**Matching a target elastic constant C44 within crystals with the zinc-blende structure**

Among 10 crystals with the zinc-blende structure, we searched for one with an elastic constant C44 of 73.16 GPa, within 5.00 GPa, calculating the elastic constant C44 with WC in SIESTA for one candidate at a time. Earlier calculations had provided the volume per atom for every candidate, as summarised in the following table.

| candidate | volume per atom (Å³) |
|---|---|
| MgO | 12.21 |
| HgSe | 29.84 |
| InN | 15.89 |
| CdTe | 34.40 |
| BeO | 6.93 |
| AgI | 33.59 |
| InSb | 35.23 |
| AlAs | 23.29 |
| BAs | 13.92 |
| InP | 25.89 |

The selection relied on a trend observed earlier for crystals with the zinc-blende structure: where the volume per atom was larger, the elastic constant C44 was mostly lower.

1. The search started with InSb and obtained 26.64 GPa.
2. This result was too low, so a crystal with a smaller volume per atom was taken next: HgSe, with 29.84 Å³, gave 17.14 GPa.
3. The result for HgSe moved away from the target, contrary to the rule of thumb, so the volume per atom did not determine the outcome alone. The search continued. As the result was too low, AlAs followed, with a smaller volume per atom of 23.29 Å³. It gave 51.33 GPa.
4. A linear estimate based on the last two results gave a volume per atom of about 19.11 Å³. The candidate InN, with 15.89 Å³, was closest and resulted in 74.28 GPa.

The search among crystals ended here, as this candidate matched the target within the tolerance.